At what biaxial strain in the (0001) plane is the band gap of NaInO2 (R-3m) equal to 1.767 eV, within 0.010 eV? We answer with AM05 runs in VASP. We may compute the crystal at 0, +1.2, +2.4 and +3.6 % and at no other setting.

The first run, at 0 %, gives 2.059 eV. An end setting was used first and its value is too high. Only one side is left to search, and +1.2 % comes next, with 1.994 eV. The last step went the right way but not far enough, so the next run is at +2.4 %, further on. It gives 1.916 eV. Still short of the target in the right direction, we move further to +3.6 %. It yields 1.764 eV. This lies within the tolerance, so the search ends after four runs. To hit 1.767 eV exactly, interpolation between the runs suggests about +3.58 %.